For 10 nitrogen-doped crystals, the maximum gap near the Fermi level is computed one by one with r2SCAN using the unnamed plane-wave code, until a value of 0.451 eV within 0.100 eV is found.

Values of the change in volume per atom are available for all candidates from earlier calculations. They are set out in the following table.

| candidate | crystal structure | defect | change in volume (%) |
|---|---|---|---|
| WMoO6 | P4mm | N-doped, cell of 32 atoms | 0.297 |
| Nb2Cu3O8 | P-1 | N-doped, cell of 26 atoms | −0.231 |
| Zn2Cd2SeS3 | P3m1 | N-doped, cell of 32 atoms | −3.334 |
| CsCuC2 | P4_2/mmc | N-doped, cell of 32 atoms | −1.043 |
| La2MgHfO6 | P2_1/c | N-doped, cell of 40 atoms | 0.476 |
| Cu2GeTeS2 | Imm2 | N-doped, cell of 30 atoms | −2.998 |
| BaTiO3 | R3m | N-doped, cell of 35 atoms | 0.852 |
| RbCOF3 | P2_1/c | N-doped, cell of 24 atoms | 1.465 |
| Na2SO4 | Fddd | N-doped, cell of 28 atoms | 1.185 |
| HfTi3O8 | Cm | N-doped, cell of 36 atoms | 0.675 |

The choice is guided by earlier results for nitrogen-doped crystals, in which the maximum gap near the Fermi level is mostly larger where the change in volume per atom is larger. The first crystal calculated is N-doped RbCOF3, with a maximum gap near the Fermi level of 3.610 eV. The value exceeds the target. Next, N-doped Cu2GeTeS2 is chosen for its smaller change in volume per atom (−2.998 %), and 0.433 eV is obtained. The search is ended here, since this crystal is the one sought. It was found after two runs.